# Control of mean nearest-neighbour distance in InCuSe2 (I-42d) by share of Se replaced by S

The task is to determine the share of Se replaced by S at which the mean nearest-neighbour distance of InCuSe2 (I-42d) reaches 2.3399 Å, within 0.0050 Å. This is addressed by calculations with PBEsol in GPAW. Only the following settings can be evaluated: 0, 25, 50, 75 and 100 %.

An initial run is made at 75 % and gives 2.3497 Å.
With the value too high and only one run available, the correct direction is unknown. A run at 50 % gives 2.3621 Å.
Drawing a straight line through the two most recent results gives an estimate of about 95 %. At 100 %, the nearest setting available, the value is 2.3372 Å.
The result agrees with the target of 2.3399 Å within the tolerance, so no further runs are needed.